Finding the share of Se replaced by S that gives CdSe (zinc blende) a chosen Debye temperature

Using GPAW 26.7.0 with PBEsol, we search for the share of Se replaced by S at which CdSe (zinc blende) reaches a Debye temperature of 212.58 K, within 2.00 K. Calculations are available only at the following settings: 0, 25, 50, 75 and 100 %.

The first run, at 0 %, gives 185.02 K. Since the first run already sat at one end of the range of settings and its value was too low, the remaining candidates all lie on one side of it. Of these, 25 % comes next, and it gives 192.60 K. Taking the last two runs and joining them with a straight line, we expect the target at roughly 91 %. The closest available setting, 100 %, gives 222.76 K. From a straight line through the two most recent results, the target lies at about 75 %. So the next run is at 75 %, the nearest available setting. It gives 211.22 K. The search therefore ends after four runs, since the result is within the tolerance.